Search for the thickness of a film with (001) faces that sets the electron affinity of NaIO4 (I4_1/a)

At what thickness of a film with (001) faces does the electron affinity of NaIO4 (I4_1/a) reach 4.759 eV, within 0.020 eV? Calculations with PBE0@PBE in GPAW 26.7.0 are used to answer this. All calculations start from structures relaxed with r2SCAN. Calculations are available only at 5.9, 8.8, 11.7 and 14.7 Å.

We start at 14.7 Å, which gives 4.943 eV. The value from the first run, at the end of the range, is too high. The search therefore continues on the one remaining side with 8.8 Å, which yields 4.768 eV. This meets the target of 4.759 eV within the tolerance, and no further runs are needed.